The question here is which of 13 films that contain nitrogen reaches an ionisation energy of 5.51 eV, within 0.10 eV. Candidates are calculated one after the other with PBEsol, using GPAW 26.7.0.

The table below lists the band gap of each candidate, taken from earlier calculations.

```
candidate      crystal structure    film  band gap (eV)
Si2GeN4(100)              P2_1/m  13.5 Å            1.3
SiN2(001)                   Pa-3  11.1 Å            3.3
Ca2BrN(11-20)               R-3m   5.5 Å            0.6
B2PN(11-20)                 P3m1   7.2 Å            0.9
AlNO4(100)                  P2_1   7.8 Å            2.2
Al4N3F3(100)                  C2   4.1 Å            0.5
YWN3(001)                   C2/c   5.8 Å            1.7
CsCNO(010)                  Pnma   9.6 Å            4.4
YScIn2N4(010)                 Cm   6.6 Å            0.3
ScAlN2(001)             I4_1/amd   4.2 Å            1.1
HfWN2O2(010)                  Pc  10.1 Å            2.1
NaNO2(110)                  Imm2   8.9 Å            2.5
GaInN2(11-20)               P3m1   6.7 Å            1.0
```

For films that contain nitrogen, the band gap and the ionisation energy have mostly risen together in earlier results. Those with a larger band gap tend to have a higher ionisation energy, and this guides the choice.

1. The first candidate is AlNO4(100), and its ionisation energy comes out as 7.99 eV.
2. To bring the result down, the search picks a crystal with a smaller band gap: YScIn2N4(010) (0.3 eV). It gives 4.13 eV.
3. By a linear estimate from the last two results, the target corresponds to a band gap near 1.0 eV. The closest remaining candidate is GaInN2(11-20) (1.0 eV), which yields 5.59 eV.

This is the crystal that was looked for, found after three runs.